# Band gap of Y2TaAsO8 (Cm) as a function of biaxial strain in the (100) plane

PBE calculations in GPAW locate the biaxial strain in the (100) plane that gives Y2TaAsO8 (Cm) a band gap of 2.91 eV, within 0.02 eV. The available runs cover -3, -2, -1 and 0 % and no settings in between.

A first calculation at 0 % returns 2.55 eV. The search opens at the extreme end of the range, and the result there is too low. That leaves settings on one side only. We run -1 % next and obtain 2.66 eV. A straight line through the last two runs reaches the target at about -3.3 %. The nearest available setting is -3 %, which gives 2.90 eV. This is close enough to 2.91 eV to meet the tolerance, so no further runs follow.